Choice of shear strain between [001] and [100] for a target minimum direct gap of SrTi2PbO6 (Pmm2)

Target: a minimum direct gap of 2.623 eV for SrTi2PbO6 (Pmm2), within 0.004 eV. The shear strain between [001] and [100] is varied, and each run is calculated with r2SCAN in the unnamed code. Only the settings 0, +1.5, +3 and +4.5 % are accessible to the calculations.

At +3 %, the first run yields 2.675 eV.

Since the value is too high and one point gives no direction, 0 % is tried next, giving 2.617 eV.

Between 0 % and +3 % the target is crossed, so +1.5 % comes next and yields 2.635 eV.

With the target of 2.623 eV falling between the results for the neighbouring settings 0 % and +1.5 %, and neither within tolerance, the search ends without a match. The best available setting is 0 %, giving 2.617 eV. The target would be reached at about +0.5 % on a straight line between the two.